Biaxial strain in its plane as a handle on the band gap of HfS2 (single layer)

At which biaxial strain in its plane does the band gap of HfS2 (single layer) reach 1.721 eV, to within 0.010 eV? We answer this with MS2 calculations in GPAW 26.7.0. Runs are possible only at the following settings: 0, +0.75, +1.5 and +2.25 %.

The first run, at +2.25 %, gives 1.811 eV.

Starting from an extreme setting gave a value that is too high. That leaves settings on one side only, and the next run, with +1.5 %, gives 1.725 eV. This is within the tolerance, so the search ends here.